This page tracks a search: what strain along [11-20] under uniaxial stress brings the mean nearest-neighbour distance of SiC (P6_3mc) to 1.8815 Å, to within 0.0006 Å? The calculations use MACE-MPA-0+D3(BJ) in MACE 0.3.16. Only -1.5, -0.75, 0, +0.75 and +1.5 % are available as settings for the runs.

At 0 %, the first calculation yields 1.8863 Å.
So far the result is too high. We know that stretching a crystal usually moves its atoms apart, so the next run uses −1.5 % and gives 1.8763 Å.
A straight line through the last two runs reaches the target at about −0.72 %. The nearest available setting is −0.75 %, which gives 1.8813 Å.
With this result inside the tolerance, the search is complete.